**Searching point defects in crystals that contain carbon for a set defect formation energy**

Among 13 point defects in crystals that contain carbon, the aim was a defect formation energy of 2.250 eV to within 0.300 eV. Each candidate was calculated in turn with PBEsol in the unnamed plane-wave code. From earlier calculations, the candidates had the following values of outward shift of the neighbours:

```
candidate    crystal structure                                                                                                defect  mean outward shift of neighbours (Å)
HfTiCN                    R-3m                                                                     N-on-C antisite, cell of 32 atoms                                  0.01
HfSiC2                  P6_3mc  Si-on-C antisite (next to 1 Hf and 3 Si), +0.8% biaxial strain in the (0001) plane, cell of 32 atoms                                  0.29
C                     P6_3/mmc                                                                           C vacancy, cell of 71 atoms                                  0.12
Nb2AsC                P6_3/mmc                                                                    As-on-C antisite, cell of 32 atoms                                  0.22
CaCO3                     R-3c                                                                          Ca vacancy, cell of 39 atoms                                  0.15
SiGe2C                    P3m1                                                     Ge-on-Si antisite (next to 4 C), cell of 32 atoms                                  0.09
WMo4C5                    Amm2                                                      W-on-Mo antisite (site 1 of 2), cell of 30 atoms                                  0.00
BC2N                    P222_1                                  N vacancy, −0.8% biaxial strain in the (010) plane, cell of 63 atoms                                  0.07
Ti6AlSiC4                P-6m2                                                             C vacancy (site 2 of 2), cell of 47 atoms                                  0.06
ZrTa4C5                   C2/m                                                   C vacancy (next to 5 Ta and 1 Zr), cell of 29 atoms                                  0.08
Hf3Ti3C2N4                  Cm                                                   C vacancy (next to 4 Hf and 2 Ti), cell of 35 atoms                                  0.09
ZrHf2TiC2N2             P4/mmm                                                                          Ti vacancy, cell of 31 atoms                                  0.14
Y8C3N                     R-3m                                                                     N-on-C antisite, cell of 24 atoms                                 -0.02
```

The choice was guided by earlier results for point defects in crystals that contain carbon: a larger outward shift of the neighbours mostly went with a higher defect formation energy.

The search began with the Ca vacancy in CaCO3, at 9.936 eV. The result was above the target, so the W-on-Mo antisite in WMo4C5 came next, at a smaller outward shift of the neighbours of 0.00 Å. It gave -0.039 eV. The linear estimate pointed to an outward shift of the neighbours of about 0.03 Å. Among the remaining candidates, the N-on-C antisite in HfTiCN was nearest with 0.01 Å, and it gave -2.050 eV. The N-on-C antisite in HfTiCN did not follow the rule of thumb, and its result moved away from the target. The outward shift of the neighbours was clearly not all that mattered, and we kept going. Since the result was too low, we chose the C vacancy in C, with a larger outward shift of the neighbours of 0.12 Å. It gave 6.495 eV. A straight line through the last two results put the target at an outward shift of the neighbours of about 0.07 Å. Of those left, the N vacancy in BC2N came nearest, at 0.07 Å, and gave 4.944 eV. Since the result was too high, we chose the C vacancy in Ti6AlSiC4, with a smaller outward shift of the neighbours of 0.06 Å. It gave 2.356 eV. That matched the target of 2.250 eV, so the search stopped after six runs.